The task: find one of 9 crystals that contain zinc whose longitudinal speed of sound is 6.374 km/s, within 0.090 km/s. We calculate candidates one by one with HSE06 in the unnamed code. We already know the mean atomic mass for each candidate:

\begin{tabular}{lrr}
\hline
candidate & structure & mean atomic mass (u) \\
\hline
Y3Zn2Au & P4/mmm & 99.07 \\
Zn3SiGe2P6 & C2 & 46.28 \\
ZnCdSn2O6 & R3 & 51.12 \\
ZnTe & R3m & 96.49 \\
ZnGa2SiAs4 & I-42m & 66.57 \\
Y3ZnN & Pm-3m & 69.22 \\
ZnS & wurtzite & 48.72 \\
Y3Zn2Cu & P4/mmm & 76.84 \\
HfZn3Al2Ga & C2/m & 71.19 \\
\hline
\end{tabular}

For crystals that contain zinc, earlier results link the two properties: when the mean atomic mass is higher, the longitudinal speed of sound is mostly lower. We choose candidates with this in mind.

ZnGa2SiAs4 goes first. It gives 5.255 km/s. We need a higher value, so we move to a lower mean atomic mass. Zn3SiGe2P6 has 46.28 u and gives 6.402 km/s. This is within the tolerance of the target, and the search stops after two runs.